The aim of this part is to find the thickness of a film with (10-10) faces at which the density of states near the Fermi level of Ti4Al2CN (P-3m1) reaches 0.64 states/eV per atom, to within 0.01 states/eV per atom, using PBEsol calculations in Quantum ESPRESSO. Only the settings 5.2, 7.8, 10.4 and 13 Å were available for the runs.

I started with a run at 10.4 Å, which gives 0.71 states/eV per atom. This value is higher than the target, and to find out which way to go a second run was made at 13 Å, which gives 0.64 states/eV per atom. This is close enough to the target of 0.64 states/eV per atom, so the search ended after two runs.